Among 11 crystals that contain ruthenium I want to find one with a density of 8.89 g/cm³, within 0.30 g/cm³. The density is computed with PBE in VASP for one candidate after another. The table below lists the mean atomic mass of each candidate, which is already known.

| candidate | mean atomic mass (u) |
|---|---|
| Mn2RuSe4 (P4/mmm) | 75 |
| TaRu2 (P-62m) | 128 |
| RuB4As (F-43m) | 37 |
| RuC2 (P6/mmm) | 42 |
| LuRu2Si2 (I4/mmm) | 87 |
| KRu4 (I4/m) | 89 |
| Ru3B2 (C2) | 65 |
| Ag9Ru7 (Amm2) | 105 |
| AlRuN (C2/m) | 47 |
| RuC2 (I4/mmm) | 42 |
| RuBi (P2_13) | 155 |

Earlier results for crystals that contain ruthenium show that those with a higher mean atomic mass mostly have a higher density. I use this to guide my choice.

Starting with RuBi, I get 12.93 g/cm³. The result is too high. The next candidate should have a lower mean atomic mass, so I take Ag9Ru7, with 105 u, and obtain 10.94 g/cm³. A linear estimate from the last two runs gives a mean atomic mass of about 53 u. The closest candidate still available is AlRuN, at 47 u, and it comes out at 7.23 g/cm³. Drawing a straight line through the two latest points, I expect the target at a mean atomic mass of about 73 u. I take Mn2RuSe4, at 75 u, the nearest one left, and obtain 4.92 g/cm³. Contrary to what the rule of thumb suggests, Mn2RuSe4 is further from the target than before. The mean atomic mass alone does not settle the matter, so I go on. Since the value lies below the target, I choose a crystal with a higher mean atomic mass. This is KRu4 (89 u), which gives 8.83 g/cm³. This is close enough to the target of 8.89 g/cm³, so I stop here with this crystal after five runs.